To find the biaxial strain in the (100) plane at which HfSeS (P2/m) has a volume per atom of 24.100 Å³ (within 0.100 Å³), I ran a series of rev-vdW-DF2 calculations with CP2K. Only -3, -1.5, 0, +1.5 and +3 % are available as settings for the runs.

At 0 %, the first result is 23.626 Å³. At this point the result is too low. We know that stretching a crystal usually gives it more volume, so the search moves to +1.5 %, and that run gives 24.155 Å³.

The result is within the tolerance, which ends the search after two runs. An interpolation between the calculated points places exactly 24.100 Å³ at about +1.34 %.